## GaAl3N4 (Pm): locating a target maximum zone-centre phonon frequency without LO shift as a function of biaxial strain in the (010) plane

The biaxial strain in the (010) plane required for the maximum zone-centre phonon frequency without LO shift of GaAl3N4 (Pm) to reach 735 cm⁻¹, within a tolerance of 2 cm⁻¹, is located by a series of PBEsol runs in the unnamed plane-wave code. Runs could be performed at -2, -1, 0, +1 and +2 % only.

A value of 725 cm⁻¹ results from the initial calculation at 0 %. Since the value is too low and its dependence on the setting is not yet known, a run at -1 % is added, giving 736 cm⁻¹. With this value, the target of 735 cm⁻¹ is reached within the tolerance after two runs, and the search was stopped.